## Search over strain along [0001] under uniaxial stress for a chosen band gap of WMoTe4 (P-6m2)

The band gap of WMoTe4 (P-6m2) was to be brought to 0.82 eV, within 0.01 eV, by choosing the strain along [0001] under uniaxial stress. Each run used HSE06@PBE in GPAW 26.7.0. The crystal structures had been relaxed with PBE+D3(BJ) before these calculations. Runs were possible only at -3.6, -2.4, -1.2 and 0 %.

The search started at -1.2 %, which gave 0.92 eV. Since the result was too high and the direction was not yet known, a run at -2.4 % was added. It returned 0.82 eV. The tolerance was met at this point, and the search for 0.82 eV was complete.